The lattice parameter c of Se (P3_221) depends on the pressure. The aim is a value of 5.0955 Å, within 0.0040 Å. The runs use r2SCAN+D3(BJ) in VASP. Calculations are available only at 0, 2, 4 and 6 GPa.

The starting point is 0 GPa. There the value is 5.0212 Å. The first run used an extreme setting. Its value was too low. Only settings on one side remain. The next run uses 2 GPa. It gives 5.0693 Å.

A linear estimate from the last two runs puts the target near 3.1 GPa. The closest setting that can be used is 4 GPa. The run there gives 5.0951 Å. The target of 5.0955 Å is met at 4 GPa, with 5.0951 Å. In total, three runs were needed.